The aim is a crystal among 16 crystals with the cubic perovskite structure whose lattice parameter a is 3.87 Å, within 0.07 Å. The lattice parameter a is obtained with PW91 in SIESTA for one candidate after another.

The mean atomic mass is already known for each candidate:

```
candidate  mean atomic mass (u)
SrMoO3                    46.31
CsGeCl3                   62.38
CsCdBr3                   97.01
CsHgBr3                  114.64
MoPbO3                    70.23
LaScO3                    46.37
CaTiO3                    27.19
SnPbO3                    74.78
PbZrO3                    69.28
KTaO3                     53.61
BaZrO3                    55.31
BaTiO3                    46.64
PbTiO3                    60.61
BaSnO3                    60.81
BaMoO3                    56.26
CsCaBr3                   82.54
```

Among crystals with the cubic perovskite structure, a higher mean atomic mass has mostly gone with a larger lattice parameter a in earlier results. The search uses this to pick the next candidate.

1. The first candidate is CsCdBr3, with a lattice parameter a of 5.63 Å.
2. Too high, so the search moves to a lower mean atomic mass. SrMoO3, with 46.31 u, gives 4.00 Å.
3. The target lies below this value, so CaTiO3, at a lower mean atomic mass of 27.19 u, is calculated next: 3.88 Å.

The search ends with this crystal, which meets the target of 3.87 Å after three runs.